The task is to find, among 12 crystals that contain sulfur, one whose Young's modulus is 73.05 GPa to within 1.00 GPa. Each candidate is calculated separately with MACE-MPA-0 in MACE.

The table below lists the volume per atom of every candidate, taken from earlier calculations.

| candidate | structure | volume per atom (Å³) |
|---|---|---|
| Li2CoSnS4 | I-42m | 21.07 |
| Sc2TeS2 | Immm | 25.40 |
| MgPbS2 | R-3m | 22.35 |
| Cd5TeSeS3 | Imm2 | 28.92 |
| Mg3CdTe3S | Pmm2 | 32.04 |
| Y4S5O | P2_12_12 | 22.56 |
| Li2Al2SeS3 | C2 | 20.98 |
| Mg8Hg4TeSe4S7 | P3m1 | 26.62 |
| Zn4TeSeS2 | P3m1 | 23.26 |
| Zn2Hg2SeS3 | R3m | 24.43 |
| Sc2GaInS6 | R3 | 20.95 |
| TaReTe2S2 | Imm2 | 23.27 |

In crystals that contain sulfur, as earlier results show, the Young's modulus is mostly lower where the volume per atom is larger. This points to which candidate to take.

1. For the first candidate, TaReTe2S2, the calculation gives 64.81 GPa.
2. The value falls short of the target, which points to a crystal with a smaller volume per atom. Li2CoSnS4 has 21.07 Å³, and its calculation gives 43.20 GPa.
3. The rule of thumb fails for Li2CoSnS4, whose result moved away from the target. So the volume per atom is not the whole story. We continue the search. To bring the value up, we pick a crystal whose volume per atom is smaller: Sc2GaInS6, at 20.95 Å³. The result is 74.04 GPa.

Since this result lies within the tolerance, this crystal is the one sought.